This entry tracks a search over share of Cu replaced by Au for CoCu3 (Cmcm). The target is a lattice parameter b of 7.240 Å within 0.007 Å, and each run uses EAM in LAMMPS. Only 0, 4.17, 8.33 and 16.67 % are available as settings for the runs.

At 4.17 %, the first calculation returns 7.226 Å. The value lies below the target. Since one run cannot tell which direction helps, a second is made at 16.67 %, with 7.337 Å. With the target between the results at 4.17 % and 16.67 %, a point in between, 8.33 %, comes next, yielding 7.259 Å. No setting meets the tolerance. 4.17 % and 8.33 % are neighbours and bracket 7.240 Å, yet both miss. The nearer one is 4.17 %, with 7.226 Å. Linear interpolation puts the target at roughly 5.9 %.